The search covers 10 crystals of two elements. Its aim is an electronic permittivity of 7.01, within 0.20. Each step is one calculation with PBE in the unnamed plane-wave code. Earlier calculations provide the band gap for all candidates. The table gives them.

| candidate | band gap (eV) |
|---|---|
| B6Sb (R-3m) | 2.005 |
| BaSe (rock salt) | 2.023 |
| MgSe (rock salt) | 1.772 |
| ZnF2 (rutile) | 3.522 |
| LiBr (rock salt) | 4.910 |
| MgF2 (fluorite) | 6.183 |
| SnS2 (I-42d) | 1.896 |
| AgBr (rock salt) | 0.688 |
| MgSe (wurtzite) | 2.555 |
| AgI (zinc blende) | 1.343 |

This search draws on earlier results for crystals of two elements. In those, the electronic permittivity was mostly lower when the band gap was larger. The next candidate is chosen accordingly. For B6Sb, the first candidate, the electronic permittivity is 8.46. The target is lower. Hence ZnF2 is tried, whose band gap is larger at 3.522 eV. Its value is 2.57. If the last two results are joined by a straight line, the target corresponds to a band gap of roughly 2.378 eV. Among those not yet calculated, MgSe (wurtzite) (2.555 eV) is nearest, and the result is 4.66. The result falls short. Next comes BaSe, with a smaller band gap of 2.023 eV. The calculation gives 5.23. No match was found. For the wanted crystal, the band gap should lie between 2.005 eV and 2.023 eV. This follows from the results so far and from the rule that guided the search. No candidate left untried falls between these values. The result nearest to this range was that of B6Sb, at 8.46.